## Step by step: choosing the shear strain between [0001] and [1-100] for a wanted mean nearest-neighbour distance in Mg3ZnSe4 (R-3m)

Using PET-OMat-S in UPET, we will search for the shear strain between [0001] and [1-100] at which the mean nearest-neighbour distance of Mg3ZnSe4 (R-3m) comes to 2.696 Å, allowing a deviation of 0.003 Å. In this tutorial, the only settings we can run are 0, +2.25, +4.5 and +6.75 %.

At +2.25 %, the first run comes out at 2.712 Å. This value is above the target, and one point alone does not show the direction to move. A second run at +6.75 % gives 2.680 Å. Using a straight line through the two latest results, the estimate is about +4.5 %. The closest setting we can use is +4.5 %, and it yields 2.695 Å. Since this lies within the tolerance, no further runs are needed.

Below, each run from the steps above appears once, in the same order as in the text.

| strain (%) | mean nearest-neighbour distance (Å) |
|---|---|
| 2.25 | 2.712 |
| 6.75 | 2.680 |
| 4.5 | 2.695 |